HfSnO4 (I4_1/a): finding the pressure that gives a target density

This section finds the pressure that gives HfSnO4 (I4_1/a) a density of 9.48 g/cm³, within 0.03 g/cm³. All runs used MS2 as implemented in VASP 6.6.1. Only 0, 4, 8 and 12 GPa are available as settings for the runs.

Starting at 8 GPa, we obtain 9.31 g/cm³. It is known that pressure raises the density. The result so far was too low, so the next setting was 12 GPa. This gave 9.47 g/cm³. This meets the target within the tolerance. The search required two runs.